Tuning the volume per atom of MoB (Cmcm) by strain along [010] under uniaxial stress

This section determines the strain along [010] under uniaxial stress at which the volume per atom of MoB (Cmcm) reaches 10.227 Å³, within 0.007 Å³, using HSE06 calculations in the unnamed plane-wave code. Calculations are available only at the settings -1.6, -0.8, 0, +0.8 and +1.6 %.

The opening run is made at 0 % and gives 10.147 Å³. It is known that stretching a crystal usually gives it more volume. As the result so far is too low, the search moves to +0.8 %, where the value is 10.184 Å³. A linear estimate from the last two results places the target near +1.73 %. The closest setting available, +1.6 %, yields 10.222 Å³. This is within the tolerance, and the search ends after three runs.